Calculations with PBEsol, run in VASP 6.6.1, are used to locate the pressure at which the lattice parameter a of Sr2ZrSnO6 (P4/mmm) comes to 5.75 Å, with a tolerance of 0.01 Å. Calculations are available at 0, 3, 6, 9 and 12 GPa and at no other settings.

We begin at 0 GPa, where the calculation yields 5.78 Å. The value so far is too high. Since pressure usually shortens the lattice parameters, the next setting is 6 GPa, which gives 5.72 Å. A linear estimate from the last two results puts the target near 3.0 GPa. The closest setting that can be used is 3 GPa, where the result is 5.75 Å. Since this falls within the tolerance, the search is complete.

In the table below, the runs are listed once more, in the order in which they were performed.

```
pressure (GPa),a (Å)
0,5.78
6,5.72
3,5.75
```